The aim here is to find which of 10 films with (110) faces has an ionisation energy of 4.90 eV within 0.10 eV, calculating the ionisation energy with HSE06 in VASP for one candidate at a time. The table below lists the band gap of each candidate, as known from earlier calculations.

| candidate | crystal structure | film | band gap (eV) |
|---|---|---|---|
| HfO2(110) | P2_1/c | 10.8 Å | 5.277 |
| SnS2(110) | I-42d | 6.1 Å | 2.144 |
| AlWO4(110) | C2/m | 4.8 Å | 2.200 |
| YTaO4(110) | C2/c | 4.7 Å | 5.797 |
| Ba2Sn3O8(110) | C2/m | 17.1 Å | 3.596 |
| Mn2As2O7(110) | C2/m | 15.7 Å | 3.103 |
| CuBSe2(110) | I-42d | 9.3 Å | 2.219 |
| In2GeTe(110) | I-42d | 9.0 Å | 1.319 |
| Co2As2O7(110) | C2/m | 5.0 Å | 3.851 |
| Sr2ZnAsP(110) | Cmc2_1 | 16.3 Å | 1.294 |

Among films with (110) faces, a larger band gap has mostly gone along with a higher ionisation energy in earlier results, which served as a guide in this search.

The first candidate is CuBSe2(110), whose ionisation energy comes out as 5.84 eV. The value is too high, which points to a crystal with a smaller band gap, and Sr2ZnAsP(110), whose band gap is 1.294 eV, yields 3.00 eV. From a straight line through the last two results, the target should lie at a band gap of about 1.913 eV. Among the remaining crystals, SnS2(110), at 2.144 eV, is closest and gives 7.17 eV. A linear estimate based on the last two results suggests a band gap of about 1.681 eV. The nearest remaining candidate is In2GeTe(110), at 1.319 eV, with a result of 4.90 eV. This is the crystal that was sought, and the search ends here.